Suppose we need a crystal with a defect formation energy of 3.45 eV, within 0.09 eV, and we have 9 tantalum interstitials in crystals that contain oxygen to choose from. The defect formation energy is calculated with PBEsol in VASP 6.6.1, one candidate at a time.

Earlier calculations have already provided the maximum shift of a host atom for every candidate, as shown in the table below.

| candidate | crystal structure | defect | max. shift of a host atom (Å) |
|---|---|---|---|
| YTaO4 | P2/c | Ta interstitial, cell of 25 atoms | 0.264 |
| LuYTa2O8 | C2 | Ta interstitial, cell of 25 atoms | 0.294 |
| LuScTa2O8 | P2 | Ta interstitial, cell of 25 atoms | 0.336 |
| LaYTa2O8 | P2 | Ta interstitial, cell of 25 atoms | 0.311 |
| TaNbO5 | Pm | Ta interstitial, cell of 29 atoms | 0.897 |
| BaLi2Ta2O7 | I4/mmm | Ta interstitial, cell of 25 atoms | 2.521 |
| LaLuTa2O8 | C2 | Ta interstitial, cell of 25 atoms | 0.335 |
| LiTaO3 | R-3 | Ta interstitial, cell of 41 atoms | 2.002 |
| Ba2LaTaO6 | C2/m | Ta interstitial, cell of 31 atoms | 0.677 |

Earlier results for tantalum interstitials in crystals that contain oxygen show that those with a larger maximum shift of a host atom mostly have a lower defect formation energy, and we can use this to guide our choice.

To get started, we calculate the Ta interstitial in LuScTa2O8 and obtain 3.95 eV.

The result is too high. Following our rule, we turn to the Ta interstitial in Ba2LaTaO6, which has a larger maximum shift of a host atom of 0.677 Å, and obtain 7.19 eV.

The rule of thumb did not work for the Ta interstitial in Ba2LaTaO6, whose result lies further from the target. The maximum shift of a host atom is evidently not the whole story, and we keep searching. To bring the value down toward the target, we pick a crystal with a larger maximum shift of a host atom, namely the Ta interstitial in LiTaO3 with 2.002 Å. It yields 3.48 eV.

So this is the crystal we were looking for, with a result close enough to 3.45 eV. The search took three runs.